Target electron affinity in films that contain thallium

We calculate the electron affinity of 10 films that contain thallium one after the other with PBEsol in VASP 6.6.1, until a value lies within 0.07 eV of 2.35 eV. For each candidate, the band gap is known from earlier calculations:

| candidate | crystal structure | film | band gap (eV) |
|---|---|---|---|
| NaTlF2(11-20) | R-3m | 5.2 Å | 2.474 |
| InTlI2(010) | – | 12 Å, Tl at the surface | 1.279 |
| Sc2Tl5Bi3Te10(11-20) | – | 11 Å, Sc at the surface | 0.489 |
| In3Tl2I5(001) | – | 12 Å, Tl at the surface | 1.491 |
| In2Tl3I5(110) | – | 15 Å, In at the surface | 0.913 |
| Tl3AsSe3(11-20) | R3m | 9.8 Å | 1.044 |
| Na4TlBrCl4(11-20) | R-3m | 4.1 Å | 4.210 |
| Ba2TlPCl2(11-20) | P-6m2 | 4.4 Å | 0.440 |
| RbTlO(100) | P4/nmm | 5.1 Å | 1.333 |
| TlI(110) | – | 15 Å, Tl at the surface | 1.470 |

For films that contain thallium, earlier results indicate that the electron affinity is mostly smaller where the band gap is larger. The choice of candidates follows this trend.

The search begins with In2Tl3I5(110), which gives 4.13 eV. To bring the value down, Na4TlBrCl4(11-20) is chosen for its larger band gap of 4.210 eV. It yields 2.11 eV. Too low. Next is NaTlF2(11-20), whose band gap is smaller at 2.474 eV. Result: 2.39 eV. With this result the crystal in question is found, after three runs.